For YSe (rock salt), the pressure is varied until the volume per atom comes within 0.050 Å³ of 22.470 Å³, with each setting calculated in GPAW at the PBEsol level. The available settings are limited to 0, 1, 2, 3 and 4 GPa, and no runs are possible at other values.

Starting at 0 GPa, the first result is 22.956 Å³. The next setting is 2 GPa, since the value so far is too high and pressure lowers the volume per atom. The run with 2 GPa returns 22.462 Å³. The search therefore ends, the target of 22.470 Å³ having been reached within the tolerance after two runs.